For SiSn (zinc blende), the share of Sn replaced by Ge giving a Debye temperature of 341.0 K within 7.0 K is sought by calculation (PBEsol, VASP). Available settings for the runs: 0, 25, 50, 75 and 100 %. No other values can be run.

Initial setting 100 %. Result: 453.8 K. The starting setting was the end of the available range, and its value was too high. The search can move in one direction only. Next: 75 %, giving 407.5 K. The last two runs, joined by a straight line, put the target near 39 %. At 50 %, the nearest setting, the result is 372.2 K. From a linear estimate through the last two points, the target lies at about 28 %. The nearest setting available is 25 %, which gives 341.8 K. The target was 341.0 K, and this result is within tolerance. Done.